### Matching a set maximum zone-centre phonon frequency without LO shift: survey of crystals that contain tin

We require a crystal, from 16 crystals that contain tin, whose maximum zone-centre phonon frequency without LO shift is 880.92 cm⁻¹ (tolerance 30.00 cm⁻¹). Each candidate is calculated in turn with UPET 0.3.1 at the PET-OMAD-S+D3(BJ) level. Known values of mean atomic mass for the candidates are as follows.

```
candidate     structure  mean atomic mass (u)
Si4SnC5            P3m1                    29
Rb2GeSnBr6       P4/mmm                    84
SiSnC2           P6_3mc                    43
Ge3Sn3N8            P-6                    49
Si2SnC3            P3m1                    35
Si7SnC8              Pm                    26
SnO2             rutile                    50
MgSnN2              R3m                    43
SnBr2F2            Cmmm                    63
GeSn5N8              Pm                    56
Si7SnC8             R3m                    26
SnC         zinc blende                    65
GeSn2N4          P2_1/m                    52
WSnO5              I4mm                    55
Sn3N4            P6_3/m                    59
CsRbSn2Cl6       P4/mmm                    67
```

Earlier results for crystals that contain tin show that those with a higher mean atomic mass mostly have a lower maximum zone-centre phonon frequency without LO shift. This guides the choice of candidates. MgSnN2 was calculated first and gives 673.44 cm⁻¹. Next comes Si4SnC5, chosen for its lower mean atomic mass of 29 u because the last result was too low, and it yields 918.41 cm⁻¹. The straight line through the two latest results meets the target at a mean atomic mass of about 31 u. Among the remaining crystals Si2SnC3, with 35 u, is closest, and its result is 864.61 cm⁻¹. This is the crystal sought, and the search ends after three runs.